At what share of Pb replaced by Sn does the density of PbTe (rock salt) reach 6.60 g/cm³, within 0.09 g/cm³? Calculations with PBEsol in VASP 6.6.1 answer this. Each run must use one of the listed settings. These are 0, 25, 50, 75 and 100 %.

At 0 %, the first run gives 8.32 g/cm³. At the end of the range, the first run gave a value that is too high. That leaves settings on one side only. Next is 50 %, which gives 7.49 g/cm³.

Closer, but not there. A run further on, at 75 %, gives 7.05 g/cm³. That step went the right way, but not far enough. So 100 %, further on, comes next. It gives 6.61 g/cm³. That is close enough to 6.60 g/cm³. The search stops after four runs.